# Finding the pressure that gives FeCo (Cmmm) a target lattice parameter b

The goal is the pressure that brings the lattice parameter b of FeCo (Cmmm) to 4.014 Å, within 0.003 Å. We calculate with PET-OMat-S in UPET. Runs exist only at the following settings: 0, 2, 4, 6 and 8 GPa.

At 0 GPa, the first calculation yields 4.029 Å.

Because the value is too high and pressure usually shortens the lattice parameters, the search chooses 2 GPa next. That run returns 4.015 Å. This value falls within the tolerance of the target, so the search ends here after two runs.